The aim is to find, among 8 crystals of space group P2/m that contain germanium, one with a formation energy of −0.548 eV/atom within 0.020 eV/atom. Candidates are calculated one after the other with PET-OMAD-S in UPET 0.3.1. Earlier calculations give the volume per atom for every candidate, as shown in the following table.

```
candidate,volume per atom (Å³)
GeSn3,31.7
Hf4Si3Ge,17.5
Cu3AuGe4,16.0
Ti2SiGe,14.8
Ge3TeSe2,22.9
HfPd2PtGe2,15.9
Si5Ge,20.4
SiGeSn2,27.6
```

For crystals of space group P2/m that contain germanium, earlier results indicate that the formation energy is mostly higher where the volume per atom is larger. The choice of candidates follows this.

1. Starting with Ge3TeSe2, the result is −0.170 eV/atom.
2. This is too high, so a crystal with a smaller volume per atom is next: Ti2SiGe, with a volume per atom of 14.8 Å³. It gives −0.579 eV/atom.
3. Joining the last two results by a straight line gives about 15.4 Å³ as the volume per atom for the target. HfPd2PtGe2, with 15.9 Å³, is nearest among those left and gives −0.543 eV/atom.

The search ends with HfPd2PtGe2, whose value of −0.543 eV/atom meets the target after three runs.